The search covers 10 films with (11-20) faces. Target: a net spin moment per atom of 1.39 μB, within 0.05 μB. Each candidate is calculated in turn, with PBE in Quantum ESPRESSO.

Known values of the mean nearest-neighbour distance, from earlier calculations, are as follows:

```
candidate       crystal structure   film  mean nearest-neighbour distance (Å)
CoPd(11-20)                  R-3m  9.4 Å                                2.519
CdNiSe2(11-20)                R3m  4.1 Å                                2.351
MnCu(11-20)                  R-3m  9.0 Å                                2.555
CoRh(11-20)               WC type  4.0 Å                                2.410
MnAlNi(11-20)            P6_3/mmc  4.1 Å                                2.502
NaCrSeS(11-20)                R3m  7.4 Å                                2.473
Co2Pd(11-20)            CdI2 type  3.9 Å                                2.406
VMnBi2(11-20)               P-3m1  4.2 Å                                2.811
NiPd(11-20)                  R-3m  8.1 Å                                2.524
FePd(11-20)                  R-3m  6.8 Å                                2.581
```

Earlier results for films with (11-20) faces show a trend. Those with a larger mean nearest-neighbour distance mostly have a larger net spin moment per atom. This guides the choice. The first candidate is CoRh(11-20). Its net spin moment per atom comes out at 1.47 μB. That is too high. The next candidate has a smaller mean nearest-neighbour distance: Co2Pd(11-20), at 2.406 Å. It gives 1.41 μB. This crystal fits the requirement. No further candidates are needed.